At which share of As replaced by Sn does the lattice parameter b of Al8SbAs7 (C2) come to 5.9149 Å, within 0.0050 Å? This was determined from SevenNet-l3i5 calculations in SevenNet. Runs can only be performed at the following settings: 0, 3.57, 7.14 and 14.29 %.

Starting at 0 %, the result is 5.8144 Å. The first run was made at an extreme of the available settings, and its result was too low. Only settings on one side therefore remain, so 3.57 % was tried next. This gave 5.8392 Å. From a straight line through the two most recent results, the target should be met near 14.5 %. The run was made at 14.29 %, the nearest possible setting, giving 5.9181 Å. The result is close enough to the target of 5.9149 Å, and three runs were needed in total.